The question is at which pressure the volume per atom of KCl (rock salt) reaches 23.73 Å³, within 0.30 Å³. Calculations with PBEsol in Quantum ESPRESSO answer it. Calculations can be performed at 0, 2, 4 and 8 GPa and at no other setting.

At 2 GPa, the first run gives 27.68 Å³.

The current value is too high. It is known that pressure lowers the volume per atom. The next setting is chosen on that basis. The run uses 8 GPa. It gives 23.85 Å³. This matches the target of 23.73 Å³ closely enough. The search ends.